Runs with PBE in GPAW 26.7.0 determine at which share of Ge replaced by C the longitudinal speed of sound of Ge (diamond) comes to 18.32 km/s, within 0.60 km/s. The available settings are limited to 12.5, 50, 75 and 100 %.

Starting at 12.5 %, the result is 5.11 km/s. With the value of the first run too low at the extreme setting, the search can proceed in one direction only. It continues with 50 %, giving 8.07 km/s.

Continuing in the same direction, a run at 100 % gives 17.95 km/s. The result meets the target of 18.32 km/s within tolerance, so the search stops here, after three runs.

The runs described above are collected below in the order performed.

```
share replaced (%)  longitudinal speed of sound (km/s)
12.5                                              5.11
50                                                8.07
100                                              17.95
```